The task is to find, among 12 crystals with the wurtzite structure, one with a minimum optical phonon frequency of 220.6 cm⁻¹, give or take 2.0 cm⁻¹. Candidates are calculated one by one with SevenNet-0 in SevenNet. Previous calculations supply the volume per atom of all the candidates, gathered in the table below.

```
candidate  volume per atom (Å³)
AlN                       10.62
InP                       26.35
InSb                      36.55
ZnTe                      29.59
CdO                       17.03
CdSe                      29.97
HgSe                      30.89
InC                       17.48
InN                       16.08
AlAs                      23.58
GaAs                      23.81
GaSb                      30.02
```

Among crystals with the wurtzite structure, a larger volume per atom has usually gone together with a lower minimum optical phonon frequency. That pattern steers the search.

Beginning with GaAs, we obtain a minimum optical phonon frequency of 65.3 cm⁻¹.

The last result is too low. Going to a smaller volume per atom means AlN, with 10.62 Å³, and its result is 221.1 cm⁻¹.

This crystal is the one the search set out to find.